For ScTaInC (P6_3mc), the biaxial strain in the (0001) plane is varied until the volume per atom comes to 15.89 Å³, within 0.04 Å³. The calculations use PET-OMAD-S in UPET. Only the settings -1.6, -0.8, 0, +0.8 and +1.6 % are available for runs.

A first calculation at +1.6 % yields 16.61 Å³.

The search moves to 0 %, because the value is too high and stretching a crystal usually gives it more volume. At 0 % the result is 16.24 Å³.

From the last two runs, a linear estimate gives roughly -1.51 %. The closest setting that can be used is -1.6 %. It yields 15.88 Å³.

This is within the tolerance, and the search ends after three runs.